## Search for the biaxial strain in the (0001) plane that gives Sc2Ni2SnS (R3m) a target in-plane stress

Sought: the biaxial strain in the (0001) plane at which the in-plane stress of Sc2Ni2SnS (R3m) reaches 2.8 GPa, within 0.4 GPa. This is answered by calculations with PBEsol in VASP. No settings other than -2, -1, +1 and +2 % are available for runs.

At +2 %, the first result is 3.8 GPa.

So far the result is too high. It is known that more stretching needs more tensile stress. The next setting was therefore +1 %, which gave 2.0 GPa.

The results of +1 % and +2 %, two neighbouring settings, lie on either side of 2.8 GPa. Neither is within the tolerance, so no setting is found. The nearer result is that of +1 %, 2.0 GPa. Interpolating linearly gives an estimate of about +1.4 %.